## Finding the biaxial strain in the (001) plane that gives SiGe (zinc blende) a chosen strain normal to the plane

Here we look for the biaxial strain in the (001) plane at which the strain normal to the plane of SiGe (zinc blende) equals 0.71 %, within 0.07 %, based on r2SCAN calculations in the unnamed code. Runs are available only at the following settings: -1, -0.5, +0.5 and +1 %.

Starting at −0.5 %, the calculation gives 0.35 %.

The value so far is too low. Since a crystal that is stretched in a plane usually gets thinner across it, the next setting to try is −1 %, and it gives 0.70 %. This is close enough to 0.71 %, so no further runs are needed.